This section locates, by LDA calculations in SIESTA, the biaxial strain in the (111) plane for which the density of Sr3SbN (Pm-3m) equals 4.93 g/cm³ within 0.01 g/cm³. Calculations are available only at 0, +0.8, +1.6 and +2.4 %.

The first run, at 0 %, gives 5.05 g/cm³. The value so far is too high. Since stretching a crystal usually lowers its density, the next run used +1.6 %, which gave 4.93 g/cm³. This value falls within the tolerance, and no further runs are needed.